### Minimum direct gap of crystals of space group C2/m and selection of a candidate

This search concerns 14 crystals of space group C2/m, of which one with a minimum direct gap within 0.100 eV of 1.986 eV is to be found. Each candidate is evaluated separately in GPAW 26.7.0 with r2SCAN. These calculations start from structures relaxed with a different method, PBE+D3(BJ).

For guidance, the mean atomic mass of every candidate, known in advance, is tabulated below.

```
candidate  mean atomic mass (u)
ZnCdCl4                   53.27
InTe                     121.21
SnSeS                     76.58
As2Se3                    77.35
PtSnS4                    73.67
GeSnSe4                   84.54
Li2P3                     21.36
NbS2Cl2                   45.59
Nb2O5                     37.97
ScAuBr4                   93.59
HfSnSe4                  102.18
HfSeS                     96.51
LiBiBr4                   89.26
InAuBr4                  105.23
```

Among crystals of space group C2/m, a higher mean atomic mass has mostly been found together with a smaller minimum direct gap in earlier results, and the search is guided accordingly. PtSnS4 was calculated first and yielded 1.422 eV. Being below the target, the result points to a lower mean atomic mass. For NbS2Cl2 (mean atomic mass 45.59 u), the calculation gave 1.576 eV. As the last result is too low, Nb2O5, with a lower mean atomic mass (37.97 u), was calculated next and gave 3.290 eV. The search was ended without a match. On the basis of the results so far and the rule that guided the search, the wanted crystal is expected to have a mean atomic mass between 37.97 u and 45.59 u, but none of the untried candidates falls in that range. The closest result was obtained for NbS2Cl2, at 1.576 eV.